Among 12 crystals of space group P-4m2 that contain tellurium, the aim is to find a crystal with a formation energy of -0.37 eV/atom, within 0.02 eV/atom. The calculations use PET-MAD-S 1.6 in UPET 0.3.1 and treat one candidate at a time. Each candidate's mean atomic mass is known beforehand and is shown in the following table.

```
candidate    mean atomic mass (u)
In3AgAs2Te2                 107.2
Zn4Te3Se                     90.4
Cd4Te3Se                    113.9
NaIn3Sb2Te2                 108.3
ZnCdTe2                     108.2
CdHg3Te4                    153.1
MgZnCd2Te4                  103.1
Y3AgAs2Te2                   97.5
Hg6Te5S                     156.1
LiIn3Sb2Te2                 106.3
Zn3CdTe4                    102.4
ZnPbTe2                     131.9
```

For crystals of space group P-4m2 that contain tellurium, earlier results indicate that the mean atomic mass and the formation energy tend to rise together: a higher mean atomic mass mostly means a higher formation energy. The choice of candidates follows this.

Starting with CdHg3Te4, the calculation gives -0.30 eV/atom.

With the value too high, a candidate with a lower mean atomic mass follows. ZnPbTe2, whose mean atomic mass is 131.9 u, gives -0.37 eV/atom.

The crystal therefore meets the condition, and no further candidates need to be checked.